### Controlling the mean nearest-neighbour distance of InSe (single layer) with the biaxial strain in its plane

We want to find the biaxial strain in its plane at which the mean nearest-neighbour distance of InSe (single layer) reaches 2.6586 Å, within 0.0007 Å. To answer this, we run vdW-DF-cx calculations in VASP 6.6.1. We are restricted here to a fixed set of settings, namely -0.5, 0, +0.5 and +1 %.

Our starting point is 0 %. There the result is 2.6535 Å.

We know that stretching a crystal usually moves its atoms apart. With the current value too low, this points to +1 % as the next setting, and the run there gives 2.6629 Å.

Fitting a straight line to the last two points, we expect the target at roughly +0.54 %. The closest available choice, +0.5 %, yields 2.6582 Å.

With this, the target of 2.6586 Å is met within the tolerance, and we stop.

The following table gathers every run discussed so far, listed in the order in which they were performed.

| strain (%) | mean nearest-neighbour distance (Å) |
|---|---|
| 0 | 2.6535 |
| 1 | 2.6629 |
| 0.5 | 2.6582 |